Using PET-OMAD-S in UPET, we searched for the pressure at which the elastic constant C11 of MoP (WC type) came to 352.07 GPa, within 2.00 GPa. Calculations could be done only for the settings 0, 2, 4, 6 and 8 GPa, and no values between or beyond these were available.

The first run, at 0 GPa, gave 301.51 GPa. With the first result too low at the outermost setting, only one direction was left to search. I then ran 4 GPa, and it gave 326.10 GPa. A straight line through the last two runs reached the target at about 8.2 GPa. The nearest available setting was 8 GPa, which gave 350.73 GPa. This was within the tolerance of the target, so the search ended.